### Strain along [1-100] under uniaxial stress as a handle on the transverse strain of CrAgS2 (R3m)

Here's a search for the strain along [1-100] under uniaxial stress at which CrAgS2 (R3m) has a transverse strain of 0.43 % (tolerance 0.04 %). All runs are PBEsol, done in VASP. For reference, the setup only allows runs at -1.5, -0.75, +0.75 and +1.5 %.

Starting at +0.75 %, the result is −0.20 %. The value so far is too low. Since a crystal that is stretched in one direction usually shrinks across it, the next setting to try is −1.5 %, which gave 0.42 %. That sits within the tolerance of the target, so no further runs are needed. Total: two runs.